The aim is to establish the biaxial strain in the (100) plane for which the mean nearest-neighbour distance of Al2SbAs (Cm) lies within 0.0010 Å of 2.5122 Å. To this end, runs at several settings were made with PBEsol in VASP. Calculations can be performed only at the following settings: -1.6, -0.8, 0, +0.8 and +1.6 %.

The first run, at 0 %, gives 2.5270 Å. The value obtained so far is too high. Since stretching a crystal usually moves its atoms apart, the next run is made at −0.8 %, which gives 2.5196 Å. A straight line through the last two runs reaches the target at about −1.60 %. The nearest available setting is −1.6 %, which gives 2.5118 Å. It agrees with the target of 2.5122 Å within the tolerance, which concludes the search.